Using LDA in SIESTA, I searched for the share of Mg replaced by Li at which Mg5ZnO6 (Amm2) has a maximum gap near the Fermi level of 2.24 eV, within 0.03 eV. I had relaxed the crystal structures with r2SCAN before these calculations. The answer has to come from runs at 0, 3.33, 5 and 10 %, as I cannot run at any other setting.

I started at 5 %, which gives 2.56 eV. Since the result is too high and one run cannot show the direction, I ran a second calculation at 10 %. The result is 2.75 eV.

The last step went the wrong way, so I ran 0 %, on the other side. It gives 2.23 eV. The result meets the target of 2.24 eV within the tolerance, so the search ends after three runs. Interpolated between the runs, the value of exactly 2.24 eV lies at about 0.15 %.

For reference, I give every run in the table below, in the order of calculation.

| share replaced (%) | max. gap near the Fermi level (eV) |
|---|---|
| 5 | 2.56 |
| 10 | 2.75 |
| 0 | 2.23 |